This section shows how to search a set of 13 crystals that contain silicon for a band gap of 5.575 eV, within 0.200 eV. The band gap of each candidate is calculated in turn with PBEsol in GPAW. All structures had been relaxed beforehand, using PBE. To guide the search we use the mean atomic mass, which is known for each candidate and shown in the following table.

```
candidate    structure  mean atomic mass (u)
SiGe2Pb            R3m                  95.1
Zn2SiO4         I4/mmm                  31.8
Co3W3Si2Ge         P-6                  95.2
Si2GeCO8            C2                  22.4
Si3Sn             Pmma                  50.7
LaAlAu3Si         P2/m                 130.8
Hf2SiGeO8        P-4m2                  48.8
ZrHfSiO6          P3m1                  43.8
HfSiC2          P6_3mc                  57.6
ScAl2GaSiO8         Cm                  25.0
Si2PbN4             Pm                  45.6
SiO2            P6_322                  20.0
SiSnC2           P-4m2                  42.7
```

It helps to know a trend seen in earlier results for crystals that contain silicon: a higher mean atomic mass usually comes with a smaller band gap. We rely on this trend when picking candidates.

To begin with, we calculate HfSiC2 and find a band gap of 0.993 eV.

This is too low, so we next choose a crystal with a lower mean atomic mass: SiO2, whose mean atomic mass is 20.0 u. It gives 5.490 eV.

With this result we have found the crystal we were looking for, and no further candidates need to be examined.